This example asks at which pressure the minimum direct gap of AlB2SbP2 (P3m1) equals 0.946 eV, to within 0.007 eV. We answer it by calculations in GPAW with GLLB-SC. These calculations start from structures that had been relaxed with PBE, not with the method used for the values themselves. Calculations are available only at the following settings: 0, 2.5, 5 and 10 GPa.

A first run at 0 GPa yields 0.813 eV.

Since the first run already sat at one end of the range of settings and its value was too low, the remaining candidates all lie on one side of it. Of these, 5 GPa comes next, and it gives 0.888 eV.

From a straight line through the two most recent results, the target lies at about 8.9 GPa. So the next run is at 10 GPa, the nearest available setting. It gives 0.944 eV.

That is close enough to 0.946 eV, and the search stops after three runs.